# Which biaxial strain in the (0001) plane gives TiTaNb2N4 (P3m1) the wanted density

To find the biaxial strain in the (0001) plane that gives TiTaNb2N4 (P3m1) a density of 9.754 g/cm³ within 0.040 g/cm³, I ran r2SCAN+D3(BJ) calculations in the unnamed code. The available settings for runs are -3, -1.5, 0, +1.5 and +3 %, and no others.

I started at +1.5 %, which gives 9.321 g/cm³. The value so far is too low. Since stretching a crystal usually lowers its density, the next run was 0 %, which gave 9.535 g/cm³.

Drawing a straight line through the last two results puts the target near −1.5 %. I ran the nearest setting, −1.5 %, and got 9.758 g/cm³. That is close enough to 9.754 g/cm³, so no further runs are needed.

The table lists every run from the steps above, in order.

\begin{tabular}{lr}
\hline
strain (\%) & density (g/cm³) \\
\hline
1.5 & 9.321 \\
0 & 9.535 \\
-1.5 & 9.758 \\
\hline
\end{tabular}